## Determination of the strain along [010] under uniaxial stress that yields a prescribed mean nearest-neighbour distance in SnPb5Se2S4 (C2/m)

At which strain along [010] under uniaxial stress does the mean nearest-neighbour distance of SnPb5Se2S4 (C2/m) come to 2.9870 Å, within 0.0007 Å? This is determined below with PBE in VASP 6.6.1. The settings considered here are restricted to -3, -1.5, 0, +1.5 and +3 %.

The first run, at 0 %, yields 2.9998 Å. It is known that stretching a crystal usually moves its atoms apart. With the current value too high, the calculation was therefore repeated at -3 %, which yielded 2.9872 Å. This lies within the tolerance, and the search was concluded after two runs.